At which biaxial strain in the (010) plane does the volume per atom of FeCoNi2 (Cmmm) come to 11.22 Å³, within 0.01 Å³? Calculations with MEAM in LAMMPS answer the question. For this question, the data set offers runs at -0.5, 0, +0.5 and +1 % and nowhere else.

A first run at 0 % returns 11.27 Å³.

Because the value is too high and stretching a crystal usually gives it more volume, the search chooses −0.5 % next. That run returns 11.22 Å³. The search stops at −0.5 %, where the value of 11.22 Å³ meets the target of 11.22 Å³.